Which of 10 films that contain nitrogen has a work function of 3.6 eV, within 0.1 eV? We calculate the work function one candidate at a time with PBEsol in VASP. The mean nearest-neighbour distance of each candidate is known from earlier calculations and is listed in the following table.

```
candidate,crystal structure,film,mean nearest-neighbour distance (Å)
W2MoN3(11-20),P-6m2,7.1 Å,2.1007
TaWN2(100),Imm2,4.3 Å,2.0906
HfNb2CN2(010),Imm2,8.8 Å,2.1493
NbN(10-10),NiAs type,7.7 Å,2.1372
TiTaCN(11-20),R3m,9.2 Å,2.0852
MoN(11-20),WC type,5.7 Å,2.0743
Al3B2N5(001),–,"10 Å, B at the surface",1.7843
ZrTi2N3(001),Immm,13.8 Å,2.0969
Hf2CN(11-20),R-3m,8.0 Å,2.1786
ZrHfCN(110),P4/mmm,4.6 Å,2.2018
```

Since earlier results for films that contain nitrogen show a larger mean nearest-neighbour distance mostly accompanying a smaller work function, the search among them relied on this tendency.

1. Starting with ZrHfCN(110), the calculated work function is 2.6 eV.
2. The value falls short of the target, so the next candidate has a smaller mean nearest-neighbour distance. This is W2MoN3(11-20), with 2.1007 Å, and it gives 4.6 eV.
3. Following a linear estimate of about 2.1512 Å for the mean nearest-neighbour distance, we choose HfNb2CN2(010), the closest remaining candidate at 2.1493 Å, and obtain 2.9 eV.
4. From the last two results, a linear estimate suggests a mean nearest-neighbour distance of about 2.1293 Å. Among the remaining crystals, NbN(10-10) (2.1372 Å) lies nearest and gives 3.7 eV.

This crystal therefore meets the target of 3.6 eV, which completes the search after four runs.